We look for the pressure that gives Cs2AgBiBr6 (Fm-3m) a shortest interatomic distance of 2.905 Å, to within 0.020 Å, using r2SCAN in the unnamed plane-wave code. The setup allows runs at -2, -1, 0, 1.8, 4.2, 9, 18, 30, 45 and 60 GPa and at no other settings.

The run at 0 GPa gives 2.815 Å. We know that pressure usually brings the atoms closer together. With the value too low, the next setting is -1 GPa, and it returns 2.877 Å.

The last step goes the right way but not far enough. We move on to -2 GPa and get 2.917 Å. This meets the target of 2.905 Å, so no further runs are needed. For exactly 2.905 Å, interpolation between runs suggests about -1.70 GPa.